The task is to find a strain along [001] under uniaxial stress for GaInAsP (Pmm2). At that strain along [001] under uniaxial stress, the minimum direct gap should be 0.340 eV, within 0.006 eV. Calculations with PBEsol in Quantum ESPRESSO answer this. The settings at which a calculation may be performed are restricted to -3.6, -2.4, -1.2 and 0 %.

The first run is at 0 %. It gives 0.256 eV. An end setting was tried first, and the value was too low. The remaining settings all lie on one side of it. Next comes -2.4 %, which gives 0.336 eV. The target is 0.340 eV, and this is within the tolerance. We stop here.